At which biaxial strain in its plane does the film height of CdIBr (single layer) reach 3.24 Å, within 0.01 Å? PBE calculations in GPAW 26.7.0 answer this. The entries for this crystal cover -0.8, 0, +0.8 and +1.6 % and no other settings.

At 0 %, the starting point, the result is 3.27 Å. Too high so far. A second run at +0.8 % fixes the direction and gives 3.24 Å. This value is close enough to 3.24 Å, so no further runs are needed. Total: two runs.